Finding the biaxial strain in the (001) plane at which KNbCu2Se4 (Ama2) reaches a target density

For KNbCu2Se4 (Ama2), the biaxial strain in the (001) plane giving a density of 4.404 g/cm³ within 0.009 g/cm³ is located with PBE calculations in VASP. The accessible settings are limited to -2.4, -1.6, -0.8 and 0 %.

The first run, at -0.8 %, gives 4.461 g/cm³.

The result is too high. It is known that stretching a crystal usually lowers its density, which points to 0 %. The run at 0 % gives 4.399 g/cm³.

This lies within tolerance, so the search stops after two runs.